Which biaxial strain in the (010) plane gives the target volume per atom for Al5InAs4P2 (Pmm2)

To find out which biaxial strain in the (010) plane brought the volume per atom of Al5InAs4P2 (Pmm2) to 23.25 Å³ (within 0.07 Å³), I did a series of calculations in GPAW with PBEsol. Runs were possible at -2.4, -1.2, 0, +1.2 and +2.4 % and at no other settings.

At 0 %, the first result was 22.88 Å³. With the result too low, I used the fact that stretching a crystal usually gives it more volume to pick the side of the next step. +2.4 % gave 23.64 Å³.

A linear estimate from the previous two points gave about +1.2 %. I ran the nearest available setting, +1.2 %, which gave 23.25 Å³. Since that was close enough to 23.25 Å³, no further runs were needed.